Searching crystals of space group Pm for a chosen minimum direct gap

This search goes through 11 crystals of space group Pm to find one with a minimum direct gap of 1.283 eV, within 0.040 eV. The minimum direct gap is calculated with HSE06 in VASP, one candidate at a time. One detail to keep in mind is that the crystal structures were relaxed with PBE+D3(BJ) before these calculations were made.

As a starting point, the known mean atomic mass of every candidate is listed in the table below.

| candidate | mean atomic mass (u) |
|---|---|
| TaVSe5 | 89.5 |
| Mo4Te2Se5S | 88.8 |
| BiSbTe2Se | 133.0 |
| VInP2I2 | 80.3 |
| WMoSe2S2 | 83.6 |
| ZrHf3Se4S4 | 89.2 |
| Sn4Se7S | 88.3 |
| WMoS4 | 68.0 |
| SiSnSe2S2 | 61.5 |
| ZnSnO2 | 54.0 |
| Sb8Te3Se9 | 103.4 |

For crystals of space group Pm, earlier results show a common pattern: when the mean atomic mass is higher, the minimum direct gap is mostly smaller. Let's use that to pick candidates.

First on the list is BiSbTe2Se, which gives a minimum direct gap of 0.370 eV. Because the result is too low, we choose TaVSe5, whose mean atomic mass of 89.5 u is lower. Its result is 0.895 eV. A straight line through the last two results puts the target at a mean atomic mass of about 57.4 u. Among the crystals left, ZnSnO2 comes nearest (54.0 u), and it gives 1.293 eV. That does it: ZnSnO2 gives 1.293 eV, within range of 1.283 eV, after three runs.